### The minimum direct gap of ZnHgSn2O6 (R3) as a function of biaxial strain in the (0001) plane, with a search for a target value

Using optB88-vdW in CP2K, I searched for the biaxial strain in the (0001) plane that gives ZnHgSn2O6 (R3) a minimum direct gap of 0.568 eV, within 0.020 eV. I could only run the calculations at -1.2, 0, +1.2 and +2.4 %.

I start at 0 %, which gives 0.610 eV. Too high so far. Since a single run does not fix the direction, I run at +2.4 % as well and get 0.393 eV. The runs at 0 % and +2.4 % lie on either side of the target, so I go to +1.2 % between them and obtain 0.515 eV. No setting meets the tolerance. The target of 0.568 eV lies between the results for 0 % and +1.2 %, which are neighbours, but neither is close enough. The closest is 0 % with 0.610 eV, and a straight line between the two results reaches the target at about +0.5 %.